Setting the minimum direct gap of MgZn2Cd2S5 (R3m) through the pressure

Which pressure brings the minimum direct gap of MgZn2Cd2S5 (R3m) to 1.723 eV? We accept anything within 0.010 eV. To find out, we run PBE in VASP. The catch is that runs exist for 0, 2, 4 and 6 GPa and for nothing in between.

The first run is at 0 GPa. It gives 1.511 eV. At the extreme setting used first, the computed value is too low. The remaining settings lie on a single side, and 4 GPa is taken next. It gives 1.661 eV. Draw a straight line through the last two runs. It hits the target at about 5.7 GPa. The nearest setting we can use is 6 GPa, and it gives 1.723 eV. This meets the target 1.723 eV within the tolerance. No more runs are needed.